Finding the biaxial strain in the (11-20) plane that gives Cu (hcp) the wanted density

To find the biaxial strain in the (11-20) plane that brings the density of Cu (hcp) to 9.382 g/cm³, within a tolerance of 0.020 g/cm³, a sequence of LDA calculations was run with CP2K 2026.2. It should be kept in mind that the available settings are limited to 0, +1, +2 and +3 %.

The opening run is made at 0 % and returns 9.495 g/cm³. The result so far was too high, and since stretching a crystal usually lowers its density, the next run used +2 %, which gave 9.268 g/cm³. Drawing a straight line through the last two points suggests roughly +1.0 %, so the run is made at the nearest setting, +1 %, which yields 9.387 g/cm³. Since this meets the target of 9.382 g/cm³ within the tolerance, the search ended here, having required three runs in all.

Taken together, these calculations are summarized below in the order in which they were made.

```
strain (%),density (g/cm³)
0,9.495
2,9.268
1,9.387
```